## Selecting from crystals of space group I-4m2 by maximum zone-centre phonon frequency without LO shift

Using GPAW with PBEsol, candidates from 10 crystals of space group I-4m2 are calculated one by one until one has a maximum zone-centre phonon frequency without LO shift of 331 cm⁻¹ within 10 cm⁻¹.

Known values of the bulk modulus, from earlier calculations, for each candidate:

| candidate | bulk modulus (GPa) |
|---|---|
| Al2InSbAs2 | 60.35 |
| RbZrFeAs2 | 33.23 |
| ScGeSe2I | 44.00 |
| AlIn2AsN2 | 111.41 |
| SiGe | 81.74 |
| ZrHfO4 | 188.62 |
| Si2SnC3 | 191.07 |
| MgScSe2I | 43.83 |
| Zn2HgTe2Se | 51.50 |
| AlGa2Sb3 | 53.49 |

The choice is guided by earlier results for crystals of space group I-4m2: where the bulk modulus is higher, the maximum zone-centre phonon frequency without LO shift is mostly higher too. Starting with Si2SnC3 gives 797 cm⁻¹. Too high. Turning to a lower bulk modulus, the next candidate is MgScSe2I (43.83 GPa), which gives 295 cm⁻¹. From the last two results, a straight line points to a bulk modulus near 54.39 GPa. Running AlGa2Sb3, at 53.49 GPa, gives 326 cm⁻¹. After three runs, AlGa2Sb3 gives 326 cm⁻¹, which meets the target of 331 cm⁻¹.